The biaxial strain in the (0001) plane at which the band gap of AlGa2As3 (P3m1) reaches 0.847 eV within 0.008 eV is sought. It is determined by PBEsol calculations with VASP 6.6.1. Runs are restricted to -2.25, -1.5, -0.75 and 0 %, and no other settings can be used.

At 0 %, a value of 0.685 eV is obtained.

With the end of the range already tried and found too low, the remaining settings all lay on one side. Of these, −0.75 % was chosen next. It gave 0.751 eV.

A linear estimate from the last two runs puts the target near −1.84 %. At −1.5 %, the closest setting available, 0.804 eV is obtained.

Linear estimation from the last two runs gives about −2.11 %. The run is made at −2.25 %, the closest available, with the result 0.843 eV.

This result lies within the tolerance of the target value, so no further runs were made.

For reference, the runs are tabulated below in the order of execution.

\begin{tabular}{lr}
\hline
strain (\%) & band gap (eV) \\
\hline
0 & 0.685 \\
-0.75 & 0.751 \\
-1.5 & 0.804 \\
-2.25 & 0.843 \\
\hline
\end{tabular}